The problem is to find which of 8 crystals of space group P3m1 has a Debye temperature of 247 K, within 20 K. The Debye temperature is calculated with MACE-MPA-0 in MACE, for one candidate at a time. We have at our disposal the mean atomic mass of each candidate, listed in the table below.

| candidate | mean atomic mass (u) |
|---|---|
| InBSb2 | 92.3 |
| HfTiMo2CN3 | 59.0 |
| GeSn2C | 80.5 |
| Ti3Al2Mo3C4 | 44.5 |
| TaCr4CN4 | 45.7 |
| ZrHfSnO6 | 53.8 |
| Ti2CrCN2 | 31.3 |
| CuIr | 127.9 |

Earlier results for crystals of space group P3m1 show that those with a higher mean atomic mass mostly have a lower Debye temperature. This guides the choice of the next candidate.

For Ti3Al2Mo3C4, the first candidate, the Debye temperature is found to be 642 K. Since the value is too high, the next candidate should have a higher mean atomic mass. We choose InBSb2 (92.3 u), which gives 197 K. A linear estimate from the last two results places the target near a mean atomic mass of 86.9 u. The closest remaining candidate is GeSn2C, with 80.5 u. It yields 237 K. The value is within the tolerance of the target, and this crystal is the one sought.